Using r2SCAN+D3(BJ) in VASP 6.6.1, we looked for the strain along [010] under uniaxial stress at which the density of NbWS4 (Cm) equals 6.19 g/cm³ to within 0.01 g/cm³. The calculations can only be carried out at -4.5, -3, -1.5 and 0 %, so the answer has to come from among these settings.

The search begins at 0 %, where the value is 6.06 g/cm³. Our current value is too low. Physics points the way here: stretching a crystal usually lowers its density. Following that, we moved to -1.5 % and obtained 6.12 g/cm³. Fitting a straight line through the two most recent results gives about -3.2 %, and the nearest setting, -3 %, yields 6.19 g/cm³. This lies within the tolerance of the target, so the search ends here, after three runs.